Calculations with PBE0@PBE in GPAW 26.7.0 were used to find which of 10 crystals that contain tellurium has a band gap of 2.5 eV, within 0.1 eV. We calculated one candidate at a time. Before these calculations, the structures were relaxed with PBE, which is a different method.

The following table lists the mean atomic mass, which is known for every candidate.

| candidate | mean atomic mass (u) |
|---|---|
| Pb3TeSeS (Imm2) | 143 |
| TeSe2 (C2) | 95 |
| Cs2TeSe2 (Cmc2_1) | 110 |
| ZnHg2Te3 (C2) | 142 |
| ZnBe2CdTeSe3 (Pmm2) | 70 |
| Cd4TeSe3 (P-43m) | 102 |
| Zn3CdTe2Se2 (Cmm2) | 90 |
| Sb2Te2Se (Cm) | 116 |
| CsNaTe (P4/nmm) | 94 |
| Mg2Zn2Te3Se (Pmm2) | 80 |

Earlier results for crystals that contain tellurium show that those with a higher mean atomic mass mostly have a smaller band gap. This trend guides the choice of candidates.

The first calculation, for Sb2Te2Se, gave 0.7 eV. The value was too low. The next candidate, ZnBe2CdTeSe3, has a lower mean atomic mass of 70 u, and it gave 2.5 eV. It is therefore the crystal that was looked for. The search required two runs.